## Tuning the mean nearest-neighbour distance of GaBAsN (P-6m2) by biaxial strain in the (0001) plane

Task: find the biaxial strain in the (0001) plane at which the mean nearest-neighbour distance of GaBAsN (P-6m2) reaches 1.861 Å, within 0.002 Å. Calculations with LDA in CP2K answer this. The answer must come from runs at -1, -0.5, 0, +0.5 and +1 %, since these are the only settings that can be computed.

A first calculation at 0 % yields 1.880 Å. The value is too high. Since stretching a crystal usually moves its atoms apart, the next run uses -1 %, which gives 1.861 Å. With this result inside the tolerance, the search ends. It took two runs.